# Looking through crystals with the fcc structure for a given bulk modulus

We have 8 crystals with the fcc structure and want one whose bulk modulus is 99 GPa, plus or minus 10 GPa. One candidate at a time, we calculate it with r2SCAN in VASP 6.6.1. We can start from what earlier calculations tell us, namely the mean nearest-neighbour distance of each candidate:

| candidate | mean nearest-neighbour distance (Å) |
|---|---|
| Ir | 2.7239 |
| Pm | 3.6553 |
| In | 3.3424 |
| Yb | 3.8114 |
| Pt | 2.7885 |
| Au | 2.9173 |
| Al | 2.8165 |
| Hf | 3.1604 |

Earlier results for crystals with the fcc structure show that those with a larger mean nearest-neighbour distance mostly have a lower bulk modulus. That gives us a way to choose the next candidate.

We start with Ir, and its bulk modulus comes out at 378 GPa.

Too high. We go to a larger mean nearest-neighbour distance and take Pm, whose mean nearest-neighbour distance is 3.6553 Å. That gives 35 GPa.

The value is below the target, so we move to In, with its smaller mean nearest-neighbour distance of 3.3424 Å. It gives 44 GPa.

We're under the target, so the next candidate should have a smaller mean nearest-neighbour distance. Hf has 3.1604 Å, and it comes out at 106 GPa.

So this crystal is the match, and the search ends after four runs.